## A search among crystals that contain iodine for a prescribed effective hole mass

Among 11 crystals that contain iodine, a crystal is sought whose effective hole mass equals 1.112 mₑ to within 0.050 mₑ. Candidates are calculated one after the other with PBEsol in GPAW.

The minimum direct gap of each candidate is known from earlier calculations and is listed below.

| candidate | structure | minimum direct gap (eV) |
|---|---|---|
| GaCuI4 | I-4 | 1.649 |
| Tl2SnPbIBr5 | Pmmm | 0.425 |
| KTlI2 | P-3m1 | 2.762 |
| Cs3I2Br | P4/mmm | 3.869 |
| Cs2SnPbIBr5 | Pmmm | 0.616 |
| TaCu3As2I2 | Cmm2 | 0.808 |
| CsNaPb2I6 | P4/mmm | 1.160 |
| CsIF2 | R-3m | 2.688 |
| Cs3I2Br | C2/m | 3.909 |
| RbPbI2Br | Pmmm | 2.031 |
| K3IO | Pm-3m | 1.120 |

The choice is guided by earlier results for crystals that contain iodine, in which those with a larger minimum direct gap mostly also have a larger effective hole mass.

For Cs3I2Br (P4/mmm), the first candidate, the calculated effective hole mass is 1.029 mₑ.

With the value too low, Cs3I2Br (C2/m) is chosen next for its larger minimum direct gap of 3.909 eV. Its result is 1.070 mₑ.

The search is complete, since this crystal meets the target, 1.112 mₑ.